At which biaxial strain in its plane does the electron affinity of Pt3TeSe3S2 (single layer) come to 4.427 eV, to within 0.008 eV? This question is addressed through PBEsol calculations carried out in SIESTA. Only the settings -1, 0, +1 and +2 % are open to calculation in the present work.

The initial run was made at −1 % and produced 4.323 eV.

The starting setting was the most extreme one available. Its value fell short of the target. Settings on the far side do not exist, so the search moved the other way. With +1 %, the value is 4.424 eV. The result is within the tolerance, so no further runs are required.